A lattice parameter a of 13.0883 Å, within 0.0050 Å, was sought for WMo4 (C2/m) by varying the share of Mo replaced by Ta. All runs were performed with PET-OMat-S in UPET 0.3.1. No settings other than 0, 3.57, 6.25 and 12.5 % can be used in the calculations.

At 0 %, the first calculation yielded 13.0503 Å. With the first run placed at the end of the range and its value found to be too low, the settings on one side were excluded. The calculation at 3.57 % followed and gave 13.0659 Å. A straight line through the last two runs reaches the target at about 8.7 %. The nearest available setting, 6.25 %, gave 13.0774 Å. The last step went in the right direction but not far enough, so the next run was made further on, at 12.5 %. It gave 13.1029 Å. The search ended without a suitable setting. The target of 13.0883 Å lies between the results for the neighbouring settings 6.25 % and 12.5 %, but neither is within the tolerance. The closer of the two is 6.25 %, with 13.0774 Å, and a straight line between the two results reaches the target at about 8.9 %.